### Biaxial strain in the (0001) plane and the in-plane stress of HgCdSe2 (P3m1)

The biaxial strain in the (0001) plane required for HgCdSe2 (P3m1) to have an in-plane stress of -0.807 GPa, within a tolerance of 0.080 GPa, is found through a series of PET-MAD-S 1.6 calculations in UPET. Runs can be carried out at -1, -0.5, +0.5 and +1 %, and at no other setting.

At +1 %, the initial run gives 0.743 GPa. It is known that more stretching needs more tensile stress. As the result so far is too high, the search moves to -0.5 %, where the value is -0.426 GPa. By a linear estimate through the last two points, the target lies at about -0.99 %. The next run therefore uses -1 % and gives -0.826 GPa. This value lies within the tolerance of the target, so the search stops here.